The aim is to find the pressure at which Zn2Cd3HgTe6 (P3m1) has a band gap of 0.438 eV, to within 0.020 eV. The runs use BLYP in SIESTA 5.4.2. The geometries used here had been relaxed with PBE first. Only a fixed set of settings can be run here: 0, 1.5, 3, 4.5 and 6 GPa.

At 0 GPa, the result is 0.341 eV. Too low on the first run, at the edge of the range. Only one direction is left to search. With 1.5 GPa, the result is 0.441 eV. That is within the tolerance, so the search stops here. An interpolation between the runs suggests that 0.438 eV is hit exactly at about 1.45 GPa.